**Which of the crystals that contain aluminium has the wanted transverse speed of sound**

The question is which of 9 crystals that contain aluminium has a transverse speed of sound of 2.5 km/s, within 0.1 km/s. The transverse speed of sound is calculated for one candidate at a time, with MACE-MPA-0 in MACE.

The table below lists the mean atomic mass of each candidate. These values are already known.

```
candidate    structure  mean atomic mass (u)
TiAlBi2O6       P4/mmm                    59
AlGaB2O6           R32                    21
Al6Cu5Ir          Pmmm                    56
Al2GaInO6           Pm                    33
Al8Cu3Ru            C2                    42
ZnAlSbSe           R3m                    73
Al2Ga4SbAs5       P3m1                    69
Sc3AlN4          Pm-3m                    27
ScVAl2            Pmmm                    37
```

For crystals that contain aluminium, earlier results link mean atomic mass and transverse speed of sound. When the mean atomic mass is higher, the transverse speed of sound is mostly lower. This guides the search.

The first crystal tried is ZnAlSbSe. The result is 2.2 km/s. This result is too low. A crystal with a lower mean atomic mass is tried next. That is Al2Ga4SbAs5, with a mean atomic mass of 69 u. It gives 2.5 km/s. This value is close enough to 2.5 km/s. The search is complete after two runs.